At which share of Sn replaced by Ge does the formation energy of YMn6Sn6 (P6/mmm) equal -0.3127 eV/atom, within 0.0100 eV/atom? Calculations with PBE in SIESTA settle it. Only 0, 16.7, 66.7, 83.3 and 100 % can be used. Other settings are not available for runs.

The search starts at 16.7 %. The result is -0.1227 eV/atom. The value is above the target. One run does not show which way to go. So a second run is made at 0 %, giving -0.1146 eV/atom. The last step widened the gap. Reversing to 83.3 % gives -0.2669 eV/atom. The last step went the right way. It did not go far enough. The next run is at 100 %. It gives -0.3161 eV/atom. The target is met. The search ends here, after four runs.